## Search for the share of In replaced by Al that yields a target mean nearest-neighbour distance in In3AsP2 (Cm)

The share of In replaced by Al at which the mean nearest-neighbour distance of In3AsP2 (Cm) reaches 2.399 Å, within 0.006 Å, is determined from PBEsol calculations performed with GPAW. Only the settings 0, 33.3, 50, 83.3 and 100 % were accessible to the calculations.

At 50 %, a value of 2.433 Å is obtained. Being too high, this value is followed by a second run at 100 %, which is needed to determine the direction of change and gives 2.385 Å. The target is estimated at roughly 85 % by a straight line through the last two points. The calculation is performed at the nearest available setting, 83.3 %, giving 2.400 Å. The tolerance is therefore satisfied, and the search was completed after three runs.